Which of these 9 crystals that contain arsenic comes to an elastic constant C12 of 13 GPa, within 2 GPa? Each is calculated in turn with PET-OMAD-S using UPET. The table lists the mean nearest-neighbour distance of every candidate, taken from earlier calculations.

| candidate | structure | mean nearest-neighbour distance (Å) |
|---|---|---|
| Al4AsPN2 | P-42m | 2.07 |
| Ga3In4As2P5 | R3m | 2.47 |
| Mo2AsN | P-6m2 | 2.29 |
| GaIn2As2P | P3m1 | 2.49 |
| Ca2As | I4/mmm | 2.98 |
| Cu4SbAs | P4mm | 2.50 |
| CdAs2 | I4_122 | 2.53 |
| Al2Ga5As4P3 | R3m | 2.40 |
| ScCuAs2 | P4/nmm | 2.60 |

Among crystals that contain arsenic, a larger mean nearest-neighbour distance has mostly gone with a lower elastic constant C12 in earlier results, and the search uses this. Starting with Al2Ga5As4P3, we obtain an elastic constant C12 of 45 GPa. Since the value exceeds the target, ScCuAs2 follows, with a larger mean nearest-neighbour distance of 2.60 Å. It yields 73 GPa. For ScCuAs2 the value went the wrong way, although the rule of thumb suggested otherwise. The mean nearest-neighbour distance alone does not decide the outcome. To lower the result, we choose Ca2As, whose mean nearest-neighbour distance of 2.98 Å is larger. The calculation gives 14 GPa. With a value this close to the target of 13 GPa, this crystal is the answer, found after three runs.